For GaInAs2 (P-4m2), the task is to tune the biaxial strain in the (001) plane until the density is 5.424 g/cm³, within 0.006 g/cm³. Each setting is calculated with PBEsol in VASP. The calculations can be done at -0.8, 0, +0.8 and +1.6 % and at no other settings.

At 0 %, the starting point, the result is 5.467 g/cm³.

Our current value was too high. Physics helps here: stretching a crystal usually lowers its density. That fixes the side of the next setting, +0.8 %, and the run there gave 5.425 g/cm³.

That meets the target of 5.424 g/cm³ within the tolerance, which ends the search after two runs.